We look for a crystal among 12 crystals of three elements with a band gap of 2.2 eV, to within 0.1 eV. Each run covers one candidate, with PBEsol in VASP. Known mean nearest-neighbour distance of the candidates, from earlier calculations:

\begin{tabular}{lr}
\hline
candidate & mean nearest-neighbour distance (Å) \\
\hline
PrIn5Rh (P4/mmm) & 2.881 \\
Al5GaSb6 (P-4m2) & 2.666 \\
KRhO2 (R-3m) & 2.208 \\
NiPdSn2 (P2\_1/m) & 2.569 \\
NaClO4 (Cmcm) & 1.611 \\
Li4HI3 (Pm-3m) & 2.851 \\
ScCdSn (P-62m) & 2.866 \\
GaAl3As4 (R3m) & 2.457 \\
Na6BiP (P-6m2) & 2.946 \\
ScGaO3 (P3m1) & 2.008 \\
Ni4Au5Sn3 (P3m1) & 2.630 \\
VInO4 (I4\_1/a) & 1.816 \\
\hline
\end{tabular}

Earlier results for crystals of three elements show that those with a larger mean nearest-neighbour distance mostly have a smaller band gap. This guides the choice. Run 1, ScCdSn: 0.0 eV. The value falls short, so we choose a smaller mean nearest-neighbour distance. KRhO2, with 2.208 Å, gives 1.3 eV. A straight line through the last two results meets the target at a mean nearest-neighbour distance of about 1.752 Å, so we calculate VInO4, the nearest remaining at 1.816 Å, and get 1.6 eV. Since the value is too low, we pick NaClO4, whose mean nearest-neighbour distance is smaller at 1.611 Å. The result is 5.6 eV. The search has ended without a match. The results so far and the search rule put the wanted mean nearest-neighbour distance between 1.611 Å and 1.816 Å, but no untried candidate falls in that range. The closest result came from VInO4, with 1.6 eV.